# Target band gap of ScN (rock salt): scan over share of Sc replaced by Al

Calculations with r2SCAN in VASP were run for ScN (rock salt) to find the share of Sc replaced by Al giving a band gap of 2.470 eV, within 0.300 eV. The available settings were 0, 25, 50, 75 and 100 %, and no runs were made at other values.

The first run, at 100 %, gave 5.560 eV. The first result, obtained at the end of the available range, was too high. Only one direction was left to search, and 50 % was tried next. It gave 1.135 eV. A linear estimate from the last two runs put the target at about 65 %, so we ran at 75 %, the closest setting available. It gave 2.583 eV. That met the target: at 75 %, the result was 2.583 eV, after three runs in total.